### Search among crystals of space group I-4m2 that contain oxygen for a target volume per atom

Calculations with rigid-ion Morse in LAMMPS are made for one candidate at a time to find which of 12 crystals of space group I-4m2 that contain oxygen has a volume per atom of 12.1 Å³ to within 0.1 Å³.

Values of mean atomic mass, available for all candidates, are given in the following table.

```
candidate  mean atomic mass (u)
Zr2TiSnO8                 39.75
Zr2SiSnO8                 38.10
ZrSi2SnO8                 32.84
SiGeSn2O8                 38.84
TiSnO4                    38.43
MgZn4O5                   36.58
TiSi2SnO8                 29.23
Zr2TiSiO8                 32.20
TiSiO4                    23.32
ZrTiO4                    33.85
SnSiO4                    35.13
TiGeO4                    30.75
```

The choice of candidates follows a trend seen earlier for crystals of space group I-4m2 that contain oxygen. Where the mean atomic mass is higher, the volume per atom is mostly larger as well.

Run 1: Zr2TiSnO8, 12.9 Å³. The value exceeds the target. Next is SnSiO4, which has a lower mean atomic mass (35.13 u). Result: 11.1 Å³. A straight line through the two latest points meets the target near a mean atomic mass of 37.70 u, so Zr2SiSnO8 (38.10 u) is chosen. Result: 12.2 Å³. The value agrees with 12.1 Å³ within tolerance, which identifies this crystal as the one being searched for.